**CrAl5 (P6_322): in-plane stress controlled by biaxial strain in the (0001) plane**

This entry determines the biaxial strain in the (0001) plane at which the in-plane stress of CrAl5 (P6_322) reaches −2.130 GPa, within 0.400 GPa, using PBE calculations in VASP 6.6.1. Runs exist for -1.5, -0.75, +0.75 and +1.5 % only.

A first calculation at +1.5 % returns 3.391 GPa. It is known that more stretching needs more tensile stress. With the current value too high, the next run uses −0.75 % and yields −1.950 GPa. Here the result is close enough to −2.130 GPa to fall within the tolerance, which ends the search.